# Matching a set volume per atom within crystals that contain hafnium

The search covers 9 crystals that contain hafnium and seeks a volume per atom of 20.7 Å³, within 0.4 Å³, using PW91 in VASP for one candidate after another. The table below gives the known mean atomic mass for all candidates.

| candidate | mean atomic mass (u) |
|---|---|
| Ba2HfTiO6 (P4/mmm) | 60 |
| HfTiN2 (P4/mmm) | 64 |
| HfMoCN (P3m1) | 75 |
| HfO2 (P4_2/nmc) | 70 |
| HfS2 (P4_2/nmc) | 81 |
| KLaHf2O6 (Amm2) | 63 |
| HfSe2 (P4_2/nmc) | 112 |
| ZrHfTiO6 (P3m1) | 46 |
| BaHf2SnO6 (P4/mmm) | 71 |

For crystals that contain hafnium, earlier results link a higher mean atomic mass to a larger volume per atom in most cases. The choice of the next candidate follows this trend.

The search starts with HfTiN2, whose volume per atom comes out at 10.8 Å³.

The result falls short of the target. The search moves to a higher mean atomic mass and takes HfSe2 (112 u), which gives 23.9 Å³.

That is too high, so the next candidate has a lower mean atomic mass: HfS2, with a mean atomic mass of 81 u. It gives 20.5 Å³.

This crystal is the one the search looks for, so the search stops here.